# Biaxial strain in the (100) plane as a control of the minimum optical phonon frequency in MgWS4 (P2/c)

For MgWS4 (P2/c), we seek the biaxial strain in the (100) plane giving a minimum optical phonon frequency of 45.19 cm⁻¹, with a tolerance of 0.60 cm⁻¹, from r2SCAN calculations carried out in VASP. Calculations are available only at -4.5, -3, -1.5 and 0 %.

We begin at -4.5 %, which gives 46.81 cm⁻¹.

Because the first run, at the end of the range, produced a value above the target, the search continued on the only side left. The run at -3 % gave 45.41 cm⁻¹.

This value falls within the tolerance, and no further runs are needed.